The question is which biaxial strain in the (001) plane gives SiO2 (C2) a mean nearest-neighbour distance of 1.6334 Å, within 0.0004 Å. It was answered by calculations with SevenNet-l3i5 in SevenNet. Calculations are available only at the following settings: -1, 0, +1 and +2 %.

The first run, at 0 %, gives 1.6272 Å. The value so far is too low. Since stretching a crystal usually moves its atoms apart, the next setting to try is +1 %, which gives 1.6301 Å. A straight line through the last two runs reaches the target at about +2.1 %. The nearest available setting is +2 %, which gives 1.6332 Å. This is within the tolerance of the target, so the search stops here after three runs.

For reference, here are the runs from this entry in the order in which they were done.

\begin{tabular}{lr}
\hline
strain (\%) & mean nearest-neighbour distance (Å) \\
\hline
0 & 1.6272 \\
1 & 1.6301 \\
2 & 1.6332 \\
\hline
\end{tabular}